## Crystals that contain niobium and the search for a wanted longitudinal speed of sound

Which of 8 crystals that contain niobium has a longitudinal speed of sound of 7.32 km/s, within 0.07 km/s? We calculate the longitudinal speed of sound with LDA in VASP 6.6.1, one candidate at a time.

The starting point is the mean nearest-neighbour distance of each candidate, which earlier calculations supply as follows.

```
candidate,mean nearest-neighbour distance (Å)
NbCoRuMo (Pmmm),2.6486
KNbO3 (R3m),2.0937
NbV (CsCl type),2.6939
NbAlO4 (Cmmm),1.9241
TaNbAs2 (Imm2),2.5909
NbMo (CsCl type),2.7515
NbP (I4_1md),2.5085
NbAs (I4_1md),2.5908
```

The choice of the next candidate follows a trend seen in earlier results for crystals that contain niobium: a larger mean nearest-neighbour distance mostly comes with a lower longitudinal speed of sound.

The search starts with NbMo. Its longitudinal speed of sound is 6.14 km/s.

This result is too low, so we turn to a crystal with a smaller mean nearest-neighbour distance: NbP, whose mean nearest-neighbour distance is 2.5085 Å. It gives 7.34 km/s.

With this crystal the search reaches its goal. It takes two runs in all.